# Selection of a crystal with a given electron affinity from films with (001) faces

It is to be determined which of 10 films with (001) faces reaches an electron affinity of 0.83 eV, with a tolerance of 0.10 eV. The calculations are run one candidate at a time in VASP, with MS2. All structures had been relaxed beforehand, with PBEsol.

From earlier calculations, the following values of band gap are available for the candidates:

| candidate | crystal structure | film | band gap (eV) |
|---|---|---|---|
| ZnO(001) | rock salt | 4.3 Å | 0.90 |
| Si5Se2O8(001) | – | 9 Å, Se at the surface | 2.82 |
| RbCl(001) | rock salt | 16.4 Å | 5.43 |
| MgTa2O6(001) | P4_2/mnm | 18.4 Å | 2.87 |
| Na2Li3F5(001) | – | 10 Å, Na at the surface | 5.94 |
| Ba2PbSe3(001) | – | 9 Å, Ba at the surface | 1.38 |
| Bi2Se3(001) | Pnma | 11.4 Å | 1.25 |
| MgZnO2(001) | – | 11 Å, Zn at the surface | 1.48 |
| Mg2PbSe3(001) | – | 9 Å, Mg at the surface | 0.59 |
| SiO2(001) | P4_12_12 | 8.8 Å | 3.99 |

For films with (001) faces, earlier results indicate that the electron affinity is mostly smaller when the band gap is larger. This trend was applied when selecting candidates.

1. For SiO2(001), the first candidate, an electron affinity of 4.26 eV is calculated.
2. With the result above the target, Na2Li3F5(001) is calculated next, as its band gap of 5.94 eV is larger. This yields 0.57 eV.
3. Following a straight line through the last two results, a band gap of about 5.80 eV should fit. RbCl(001), with 5.43 eV, is the nearest remaining and gives 0.81 eV.

Since the result lies within the tolerance of the target, the search among the crystals is ended here, after three runs.